## Locating a crystal with a chosen band gap among crystals that contain chlorine

Among 11 crystals that contain chlorine, we look for one with a band gap of 9.4 eV, within 0.2 eV, calculating the band gap with HSE06@PBE in GPAW 26.7.0 for one candidate at a time. Before the calculations reported here, each structure was relaxed with PBEsol. Below, the candidates are listed together with their known mean atomic mass.

<table>
<tr><th>candidate</th><th>structure</th><th>mean atomic mass (u)</th></tr>
<tr><td>K2H4BrCl5O2</td><td>P1</td><td>26.5</td></tr>
<tr><td>Li4H8I3ClO4</td><td>Pm</td><td>25.8</td></tr>
<tr><td>Li4ClF3</td><td>Pm-3m</td><td>15.0</td></tr>
<tr><td>Zn3Bi2S2Cl8</td><td>C2/m</td><td>64.1</td></tr>
<tr><td>Cs2AgSbCl6</td><td>Fm-3m</td><td>70.8</td></tr>
<tr><td>Rb2PtCl4</td><td>P4/mmm</td><td>72.5</td></tr>
<tr><td>LaClO</td><td>P4/nmm</td><td>63.5</td></tr>
<tr><td>Ca6As3BrCl2</td><td>P31m</td><td>51.3</td></tr>
<tr><td>Cs2Pb2BrCl5</td><td>I4/mmm</td><td>93.7</td></tr>
<tr><td>RbAgCl2</td><td>P4/mmm</td><td>66.1</td></tr>
<tr><td>Ca2AsCl</td><td>R-3m</td><td>47.6</td></tr>
</table>

In earlier results for crystals that contain chlorine, candidates with a higher mean atomic mass mostly had a smaller band gap, so we let the mean atomic mass steer the search. First in line is Ca6As3BrCl2. Its band gap is 2.4 eV. This is too low, so we turn to a crystal with a lower mean atomic mass: Li4ClF3, whose mean atomic mass is 15.0 u. It gives 9.3 eV. With 9.3 eV, Li4ClF3 lies close enough to 9.4 eV, and the search ends after two runs.